**Searching crystals with the rock-salt structure for a target volume per atom**

Among 13 crystals with the rock-salt structure, we seek one whose volume per atom is 15.0 Å³, to within 1.0 Å³. Runs in VASP with RPBE give the volume per atom candidate by candidate.

The mean atomic mass of every candidate is already known:

```
candidate,mean atomic mass (u)
BaO,76.66
BiTe,168.29
SnTe,123.16
InHg,157.70
BeAu,102.99
MnO,35.47
YN,51.46
CuO,39.77
NiO,37.35
HfN,96.25
LaS,85.48
ScAs,59.94
MgS,28.18
```

Earlier results on crystals with the rock-salt structure guide the selection. Where the mean atomic mass is higher, the volume per atom is mostly larger as well. The candidate LaS goes first and gives 26.0 Å³. The value is too high. Next comes MnO, with a lower mean atomic mass of 35.47 u, and it gives 11.6 Å³. A linear estimate points to a mean atomic mass of roughly 47.28 u. The closest remaining candidate is YN, with 51.46 u. It yields 15.1 Å³. That is within the tolerance, so this crystal is the one sought. The search stops here.